The target is an energy above the bulk of 0.48 J/m², within 0.02 J/m², among 9 sheets that contain phosphorus. Each candidate's energy above the bulk is calculated in turn with SevenNet-l3i5+D3(BJ) in SevenNet 0.13.0. Earlier calculations already give the layer spacing of every candidate. They are listed below.

\begin{tabular}{lrr}
\hline
candidate & form & layer spacing (Å) \\
\hline
GeP & 3 layers & 5.811 \\
Zn2PI & 3 layers & 7.062 \\
InCuP2Se6 & 2 layers & 6.341 \\
Hf2PS2Cl & 4 layers & 5.897 \\
SbAsP2 & 3 layers & 5.377 \\
AsPO4 & 2 layers & 4.076 \\
Zn2PBr & 2 layers & 6.939 \\
Bi2PICl2 & 2 layers & 10.844 \\
InBiPCl & 2 layers & 7.561 \\
\hline
\end{tabular}

The choice of candidates rests on earlier results for sheets that contain phosphorus: those with a larger layer spacing mostly have a lower energy above the bulk.

First candidate: Hf2PS2Cl, giving 0.39 J/m². Too low. I moved to a smaller layer spacing with SbAsP2 (5.377 Å), which gives 0.78 J/m². A straight line through the last two results puts the target at a layer spacing of about 5.777 Å. Of those left, GeP comes nearest (5.811 Å), and it gives 0.55 J/m². No crystal was found. Given the results so far and the rule that set the order of the search, the window for the layer spacing is 5.811 Å to 5.897 Å. None of the remaining candidates lies in that window. The closest result: GeP, with 0.55 J/m².